For LiAlO2 (R-3m), the band gap depends on biaxial strain in the (0001) plane. The aim is a value of 5.91 eV, within 0.04 eV. The calculations are done with PBE in VASP. The settings at which a calculation may be performed are restricted to -1, 0, +1 and +2 %.

The first run is at 0 %. It gives 6.18 eV. This is too high. One run does not show which way to go. So the second run is at -1 %. It gives 6.46 eV. A linear estimate puts the target near +1.0 %. The nearest setting available is +1 %. There the result is 5.89 eV. The target is met within the tolerance. That ends the search after three runs.